**Reaching a target lattice parameter a in ScTaSn2O6 (Fm-3m) by adjusting the pressure**

Which pressure gives ScTaSn2O6 (Fm-3m) a lattice parameter a of 7.8382 Å, within 0.0100 Å? Calculations with PET-MAD-S 1.6, carried out in UPET 0.3.1, settle this. The accessible settings are limited to 0, 5, 10 and 20 GPa.

The initial run is made at 10 GPa and gives 7.9569 Å. So far the value is too high. The relevant fact is that pressure usually shortens the lattice parameters. Accordingly, 20 GPa is tried next. Its result is 7.8401 Å. This meets the target of 7.8382 Å within the tolerance. Two runs were needed in total.